Which of 17 crystals that contain calcium has a formation energy of −2.4614 eV/atom, to within 0.1000 eV/atom? The formation energy is calculated with PBE in VASP, one candidate at a time.

Values of volume per atom for the candidates come from earlier calculations and are given below.

| candidate | volume per atom (Å³) |
|---|---|
| BaCaZrHfO6 (Pmmm) | 14.5 |
| CaMoO4 (I4_1/amd) | 15.4 |
| Ca2ZrTiO6 (P4/mmm) | 13.0 |
| CaCdSeS (Pmm2) | 30.6 |
| CaMg2Bi2 (P-3m1) | 30.8 |
| Ca4ScNbSe8 (C2/m) | 27.4 |
| BaCaO2 (P4/mmm) | 18.7 |
| Ca2ZnBN3 (I4/mmm) | 13.7 |
| Ca5Ni2Sb (I4/mcm) | 27.1 |
| CaSi (rock salt) | 27.8 |
| CaLi3MnAs3 (R-3) | 20.1 |
| CaMgF4 (Cmmm) | 13.8 |
| CaMgNi4O8 (I-4) | 10.9 |
| CaRuSeO2 (P4/mmm) | 16.3 |
| CaLi3MnP3 (R-3) | 18.2 |
| CaPd2Ge2 (I4/mmm) | 19.3 |
| CaGaSnH (P3m1) | 20.7 |

Earlier results for crystals that contain calcium show that those with a larger volume per atom mostly have a higher formation energy. This guides the choice here, though the rule is drawn from crystals that contain calcium only. Starting with CaLi3MnAs3, the result is −0.5925 eV/atom. Since the value is too high, Ca2ZrTiO6 is chosen for its smaller volume per atom of 13.0 Å³. Its result is −3.1029 eV/atom. Linear estimate from the last two results: a volume per atom of about 14.8 Å³. The closest remaining candidate is BaCaZrHfO6, at 14.5 Å³. It gives −3.2674 eV/atom. This breaks the rule of thumb, as BaCaZrHfO6 lies further from the target. Volume per atom is not everything, so the search carries on. Since the value is too low, BaCaO2 is chosen for its larger volume per atom of 18.7 Å³. Its result is −2.5251 eV/atom. This is the crystal that was looked for, so the search ends here.